Lattice parameter c of AlAgS2 (P3m1) as a function of share of S replaced by Te

At which share of S replaced by Te does the lattice parameter c of AlAgS2 (P3m1) equal 6.953 Å, within 0.005 Å? The question is answered by HSE06 calculations in the unnamed code. No settings other than 0, 2.78, 5.56 and 12.5 % are accessible to calculation.

The initial run is made at 0 % and gives 6.858 Å. The value from the first run was too low, and that run already used an extreme setting. So the search can only go one way. 2.78 % comes next and gives 6.880 Å. A straight line through the last two runs reaches the target at about 12.0 %. The nearest available setting, 12.5 %, gives 6.955 Å. This result lies within the tolerance, and the search ended.